The pressure required for Ga2TeSe (R3m) to have a lattice parameter c of 23.39 Å, within a tolerance of 0.04 Å, is found through a series of MACE-MPA-0+D3(BJ) calculations in MACE. Runs can be carried out at 0, 1, 2 and 3 GPa, and at no other setting.

The opening run is made at 1 GPa and gives 23.82 Å.

Physical reasoning fixes the next step. The present value is too high, and pressure usually shortens the lattice parameters, so the search continues with 3 GPa, giving 23.38 Å.

This value lies within the tolerance of the target, so the search stops here.